This entry looks for the biaxial strain in the (110) plane at which CdSe (zinc blende) has a volume per atom of 29.873 Å³, within 0.040 Å³. The runs use mBEEF in VASP. Runs are available only at 0, +0.8, +1.6 and +2.4 %.

The search starts at 0 %. The result there is 29.295 Å³.

The last result was too low. The choice of the next setting follows from the fact that stretching a crystal usually gives it more volume. That setting is +1.6 %. It yields 29.846 Å³.

That is within the allowed distance from 29.873 Å³. The search is complete.